Among 12 crystals of space group I-4, we look for one with a density of 6.492 g/cm³ within 0.100 g/cm³, calculating the density with PET-OMAD-S+D3(BJ) in UPET 0.3.1 for one candidate at a time. The mean atomic mass of each candidate is already known and appears in the following table.

```json
[
  {"candidate": "AlCuSi2N4", "mean atomic mass (u)": 25.34},
  {"candidate": "ZnGa2Te4", "mean atomic mass (u)": 102.18},
  {"candidate": "Sc2TaVO8", "mean atomic mass (u)": 37.48},
  {"candidate": "LiAlSi2N4", "mean atomic mass (u)": 18.27},
  {"candidate": "Al4GaP5", "mean atomic mass (u)": 33.25},
  {"candidate": "Cd4HgTe5", "mean atomic mass (u)": 128.82},
  {"candidate": "ZnGa2S4", "mean atomic mass (u)": 47.58},
  {"candidate": "ZnGa2Se4", "mean atomic mass (u)": 74.39},
  {"candidate": "Cu2ZnSnS4", "mean atomic mass (u)": 54.93},
  {"candidate": "Al5AsP4", "mean atomic mass (u)": 33.37},
  {"candidate": "GaAg2BTe4", "mean atomic mass (u)": 100.83},
  {"candidate": "NaAlSi2N4", "mean atomic mass (u)": 20.27}
]
```

Among crystals of space group I-4, a higher mean atomic mass mostly goes with a higher density, according to earlier results. The search uses this to pick the next candidate.

The search starts at ZnGa2Te4, whose density is 6.057 g/cm³.

This is too low, so we turn to a crystal with a higher mean atomic mass: Cd4HgTe5, with 128.82 u, which gives 6.474 g/cm³.

The value lies within the tolerance, so this is the crystal in question and no further candidates need checking.